Goal: a minimum direct gap of 1.01 eV for ZrMoO5 (I4mm), within 0.02 eV, by choice of pressure. The runs are done with rev-vdW-DF2 in VASP. The crystal structures were relaxed with PBEsol before these calculations. Only the settings 0, 4, 8 and 12 GPa are available for runs.

A first run at 0 GPa returns 0.90 eV. The first result, taken at an end of the range, was too low. This leaves only one direction open. Running with 4 GPa gives 0.96 eV. From the last two runs, a linear estimate gives roughly 7.3 GPa. The nearest setting is 8 GPa, with a result of 1.05 eV. No available setting meets the target of 1.01 eV. It lies between the results for the neighbouring settings 4 GPa and 8 GPa, but both miss the tolerance. The best of the two is 8 GPa, which gives 1.05 eV. Linear interpolation places the target near 6.2 GPa.